Which of these 11 crystals with the cubic perovskite structure has a lattice parameter a of 4.1657 Å, within 0.0700 Å? We calculate the lattice parameter a one candidate at a time, using LDA in VASP 6.6.1. The mean atomic mass of each candidate is already known:

| candidate | mean atomic mass (u) |
|---|---|
| CsGeBr3 | 89 |
| CsSnBr3 | 98 |
| CsSnI3 | 126 |
| PbTiO3 | 61 |
| TiHgO3 | 59 |
| KNbO3 | 36 |
| RbTeO3 | 52 |
| BaScO3 | 46 |
| LaGaO3 | 51 |
| PbZrO3 | 69 |
| LaBeO3 | 39 |

Earlier results on crystals with the cubic perovskite structure are used here. In that group, the lattice parameter a is mostly larger where the mean atomic mass is higher.

The first run is on KNbO3. It gives 3.9539 Å.

Too low. We choose BaScO3, with a higher mean atomic mass of 46 u. It gives 4.1166 Å.

Result accepted: BaScO3, with 4.1166 Å. Total: two runs.